For Ga2O3 (C2/m), a minimum direct gap of 2.04 eV is targeted, with a tolerance of 0.01 eV. The strain along [010] under uniaxial stress is varied, and each setting is calculated with LDA in GPAW. Before these calculations, all structures were relaxed with r2SCAN. Only the settings 0, +1.2, +2.4 and +3.6 % are accessible in the calculations.

The first run, at 0 %, gives 2.22 eV. The first run was made at an extreme setting. Its result was too high. This left only the settings on one side as candidates. The next choice was +2.4 %, which gave 2.11 eV. Following a straight line through the two latest results, the target should lie near +3.9 %. The run is made at +3.6 % and yields 2.04 eV. This result lies within the tolerance, so the search ends here.